**Screening of crystals of the CsCl type for a target maximum zone-centre phonon frequency without LO shift**

The aim was to identify, among 11 crystals of the CsCl type, a crystal whose maximum zone-centre phonon frequency without LO shift equals 256.4 cm⁻¹ to within 5.0 cm⁻¹. Calculations at the EAM level were run with LAMMPS for one candidate at a time.

For all candidates, the mean atomic mass was known beforehand. The values are given below.

```
candidate  mean atomic mass (u)
TiCu                       55.7
AgPb                      157.5
CuW                       123.7
NiPt                      126.9
NiMo                       77.3
AlPt                      111.0
AgW                       145.9
CoAg                       83.4
AuW                       190.4
TaCo                      119.9
MgAu                      110.6
```

Among crystals of the CsCl type, a higher mean atomic mass has mostly been found together with a lower maximum zone-centre phonon frequency without LO shift in earlier results. The choice of the next candidate is guided by this. For NiMo, calculated first, the result was 231.9 cm⁻¹. A result below the target was obtained, so TiCu was selected, having a lower mean atomic mass of 55.7 u. The calculation gave 253.4 cm⁻¹. The target of 256.4 cm⁻¹ is thus met within the tolerance, and the search is concluded after two runs.